Search over pressure for a chosen density of Hg2Pb2SeS3 (P3m1)

Which pressure brings the density of Hg2Pb2SeS3 (P3m1) to 7.05 g/cm³, give or take 0.03 g/cm³? The answer comes from PET-OMat-S calculations in UPET. Results are available for 0, 1.5, 3 and 4.5 GPa, and nowhere in between.

Starting at 0 GPa gives a value of 6.36 g/cm³. So far the result is too low, and pressure raises the density. This points to 3 GPa as the next setting. It gives 6.83 g/cm³. By a linear estimate from the last two runs, the target lies at about 4.4 GPa. Running at 4.5 GPa, the nearest available setting, gives 7.04 g/cm³. Since this lies within the tolerance of the target, no further runs are needed.

Each run mentioned so far is given below, in order of execution.

```
pressure (GPa)  density (g/cm³)
0                          6.36
3                          6.83
4.5                        7.04
```